The question addressed here is at which pressure the volume per atom of Si3Sn (P3m1) reaches 23.23 Å³, within 0.04 Å³, and it is answered by r2SCAN calculations in VASP. Calculations are available only at 0, 1, 2 and 3 GPa, so the answer can be given only in terms of these settings.

The first setting tried is 0 GPa, which gives 23.55 Å³. The present value is too high. Given that pressure lowers the volume per atom, the appropriate step is towards 2 GPa, and the run at that setting returned 22.98 Å³. The last two runs, joined by a straight line, suggest that the target lies at about 1.1 GPa. The next run therefore uses 1 GPa, the nearest setting available, and gives 23.25 Å³. No further calculation is required, as this result already lies within the tolerance.

All of the calculations mentioned in this section are gathered in the following table, which preserves the order in which they were made.

| pressure (GPa) | volume per atom (Å³) |
|---|---|
| 0 | 23.55 |
| 2 | 22.98 |
| 1 | 23.25 |